Crystals that contain hafnium: a search by effective electron mass

Our task is to find, among 15 crystals that contain hafnium, a crystal whose effective electron mass is 0.79 mₑ, within 0.03 mₑ. We use rev-vdW-DF2 in CP2K and calculate one candidate after another. Each candidate's band gap is known from earlier calculations, as shown in this table:

```
candidate           band gap (eV)
HfSiC2 (P3m1)                 1.1
Hf3Se5S (P31m)                0.6
HfCl4 (P2/c)                  3.8
HfO2 (I4_1/amd)               4.4
Zr3Hf2Se3S7 (P3m1)            0.4
HfS2 (P4_2/nmc)               0.7
HfGe5N8 (R-3m)                0.7
Hf2GeN4 (R3m)                 0.4
HfSiGe4N8 (C2/m)              0.9
Hf2Se3S (P-3m1)               0.5
ZrHf2S6 (P-3m1)               0.8
SrHfO3 (Imma)                 4.0
HfPtSe2S2 (P2/m)              0.5
Hf2SeSCl4 (P4/mmm)            0.8
Zr3HfO8 (Amm2)                4.1
```

Earlier results tell us something useful about crystals that contain hafnium: when the band gap is larger, the effective electron mass is mostly larger as well. This guides which candidate we pick. We begin with HfS2, and the result is 0.46 mₑ. That is too low, so next we try a crystal with a larger band gap: HfSiC2, whose band gap is 1.1 eV. It gives 0.77 mₑ. We have found our crystal, so the search is finished.